## Search among crystals that contain indium for a given effective hole mass

Search among 14 crystals that contain indium for an effective hole mass of 0.400 mₑ, tolerance 0.020 mₑ. Each candidate run separately with r2SCAN+D3(BJ)-ATM in the unnamed code. Below is the band gap for every candidate, taken from earlier calculations.

| candidate | structure | band gap (eV) |
|---|---|---|
| InSe | P6_3/mmc | 0.9 |
| Ga2In2Se3S | P3m1 | 1.1 |
| GaInS2 | P-6m2 | 1.6 |
| ScIn5N6 | P31m | 1.0 |
| In2SeS | Pmn2_1 | 1.4 |
| In5As4P | I-4 | 0.3 |
| Sc2AlIn2N5 | R3m | 2.2 |
| CaInAsO | P6_3mc | 1.3 |
| Y2AlGa2InN6 | P1 | 2.6 |
| Sc4InN5 | I4/mmm | 0.6 |
| Ga3InAs4 | P-43m | 0.6 |
| GaInS2 | R3m | 1.5 |
| In4AsP3 | P3m1 | 0.8 |
| InS | P6_3mc | 1.3 |

We pick using a trend seen before in crystals that contain indium. Those with a larger band gap mostly have a larger effective hole mass. The trend is not assumed beyond crystals that contain indium.

Started with InSe. Got 0.236 mₑ.

This is below the target, so a crystal with a larger band gap is next: CaInAsO, with 1.3 eV. It gives 0.250 mₑ.

Under target, so larger band gap next. Candidate GaInS2 (P-6m2), band gap 1.6 eV. Result: 0.523 mₑ.

From the last two results, a straight line points to a band gap of about 1.5 eV. Ran GaInS2 (R3m) (1.5 eV): 0.417 mₑ.

The crystal we looked for is found. The search ends.